The density of ZrHfPb2O6 (R3m) as a function of strain along [0001] under uniaxial stress

The question here concerns ZrHfPb2O6 (R3m): for what strain along [0001] under uniaxial stress is its density equal to 8.94 g/cm³, within 0.01 g/cm³? I address it with r2SCAN, as implemented in VASP. Calculations are available only at the following settings: -0.8, 0, +0.8 and +1.6 %.

The run at +1.6 %, with which I began, gives 8.87 g/cm³. It is known that stretching a crystal usually lowers its density. With the current value too low, this points me towards +0.8 %, where the result is 8.91 g/cm³. On a linear estimate from the last two runs, the target lies at about +0.20 %. The next run was therefore at 0 %, which is as close as the settings allow, and it gives 8.94 g/cm³. With this result inside the tolerance, no further runs are needed. The search took three runs.